Let's find which of 12 crystals that contain titanium reaches a density of 6.00 g/cm³, within 0.10 g/cm³. The density of each candidate comes from vdW-DF-C09 in SIESTA, one at a time.

The mean atomic mass of every candidate is known in advance, so here it is.

```
candidate   structure  mean atomic mass (u)
CdTiO3         I4/mcm                    42
BaTiO3           P4mm                    47
ZrTiGe2          Cmmm                    71
Ti4AlMo2Sn       R-3m                    66
HfTiC             R3m                    79
TiNbN2          P-6m2                    42
TiPd        CsCl type                    77
HfTiPb2O6        P4mm                    74
Sr2TiTaO6      P4/mmm                    50
TiWO4            Cmmm                    49
ZrTiGe2        Pmn2_1                    71
TiO2           P2_1/c                    27
```

So for crystals that contain titanium, the earlier results suggest a rule: when the mean atomic mass is higher, the density is mostly higher too. We use that to pick candidates.

Let's begin with TiPd. Its density is 8.32 g/cm³. The result is above the target, so we pick a crystal with a lower mean atomic mass, namely BaTiO3 at 47 u, and get 6.07 g/cm³. This result falls within the tolerance, which makes this crystal the one being looked for.